The question addressed is at which biaxial strain in the (001) plane the in-plane stress of Ga2AsCl (Pmn2_1) comes to −0.91 GPa, within 0.08 GPa. It is answered with PET-MAD-S 1.6 calculations in UPET 0.3.1. The available settings are limited to -2, -1, +1 and +2 %.

A first run is made at +2 % and gives 0.76 GPa. The value obtained so far is too high. Since more stretching needs more tensile stress, +1 % was run next, and 0.40 GPa was obtained. From a straight line through the two most recent results, the target is expected near −2.6 %. At −2 %, the closest available setting, −0.91 GPa is obtained. The tolerance is met, and the search is concluded after three runs.